In this search, the setting that changes is the share of Ga replaced by Al, and the goal is a band gap of 1.5 eV for GaCuS2 (R-3m), within 0.1 eV. All runs use LDA+U in VASP. Only the following settings can be computed: 0, 33.3, 66.7 and 100 %.

At 66.7 %, the starting point, the result is 1.1 eV.
The value is below the target, but from one run we cannot yet tell which way the setting should change. A second run at 100 % gives 1.5 eV.
With this, the target of 1.5 eV is met within the tolerance, and no further runs are needed.